### The band gap of SnBiSbTe4 (single layer) as a function of biaxial strain in its plane

To pin down the biaxial strain in its plane at which SnBiSbTe4 (single layer) had a band gap of 0.49 eV, within 0.01 eV, a series of PBEsol runs was made in GPAW 26.7.0. Only a fixed set of settings was available for the simulations: -1, 0, +1 and +2 %.

The initial run was made at 0 % and gave 0.63 eV. Too high, and with only one point the direction was unknown. A second run at +1 % gave 0.57 eV. A linear estimate from the last two runs put the target near +2.3 %, so the run was made at +2 %, the closest setting available. It gave 0.49 eV. That settled it. The result lay within the tolerance, and three runs had been enough.